For HfGeO4 (Cmmm), the minimum direct gap should come to 1.817 eV, within 0.020 eV, and the task is to find the biaxial strain in the (010) plane that does this. Calculations are made with PBEsol in GPAW. Runs are possible only at the following settings: -2.4, -1.6, -0.8 and 0 %.

The first run, at 0 %, gives 1.497 eV. The value from the first run, taken at an end of the range, was too low. The settings left to try all lie on the same side of it. Of these, -1.6 % is next, with a result of 1.716 eV. Linearly, the last two runs point to about -2.34 %. The run at -2.4 %, as close as the settings allow, gives 1.813 eV. This lies within the tolerance of the target, so the search ends here.